We have been working through 10 crystals of space group P4mm that contain palladium to find one with an elastic constant C11 of 179.6 GPa, within 6.0 GPa, by calculating the elastic constant C11 of each candidate in turn with PET-OMat-S in UPET. Previous calculations provide the formation energy for all candidates, which are summarised in the table that follows.

```
candidate    formation energy (eV/atom)
Fe2Co3Pd3                         -0.03
Ba2Pd4As3P                        -0.76
MnAlNiPd                          -0.45
Ba2Pd4Bi3P                        -0.56
Al3CuPd3Pt                        -0.75
Ba2Pd4Sb3P                        -0.71
TiCoCuPd                          -0.32
Pd3PtSi4                          -0.51
MnFe3Pd2Pt2                       -0.17
FeCo2Pd                            0.01
```

For crystals of space group P4mm that contain palladium, previous results indicate that the elastic constant C11 tends to be higher where the formation energy is higher, and the choice of the next candidate followed this trend.

1. Our starting point was FeCo2Pd, for which the calculation gave 275.6 GPa.
2. With the value above the target, we moved to MnAlNiPd, whose formation energy of -0.45 eV/atom is lower, and found 174.6 GPa.

That matches the target of 179.6 GPa, and the search was complete.